The task is to find, among 14 crystals of space group R3m, one whose effective electron mass is 0.74 mₑ within 0.04 mₑ. Calculations use PBE+D3(BJ) in Quantum ESPRESSO, one crystal at a time.

For each candidate, the band gap from earlier calculations is as follows.

```
candidate	band gap (eV)
BiSbTeSe2	0.34
LiAsNF	1.45
LuAgPF	0.45
InBSbP	0.46
LiPO3	3.18
LiNO3	2.52
RbNaCl2O8	4.53
Ga3P3H2	1.44
Bi2Sb2Te2Se3S	0.45
RbNaI2O8	2.43
In8TeSe6S	0.32
RbNaBr2O8	2.23
Mg2SbI	0.37
MgZnBrN	1.20
```

Guide for crystals of space group R3m, from earlier results: a larger band gap mostly comes with a larger effective electron mass.

1. The search starts with RbNaI2O8, which gives 0.88 mₑ.
2. The result exceeds the target, so the search moves to a smaller band gap: RbNaBr2O8 (2.23 eV) yields 0.71 mₑ.

The match to 0.74 mₑ identifies this crystal as the one sought. Two runs were made in all.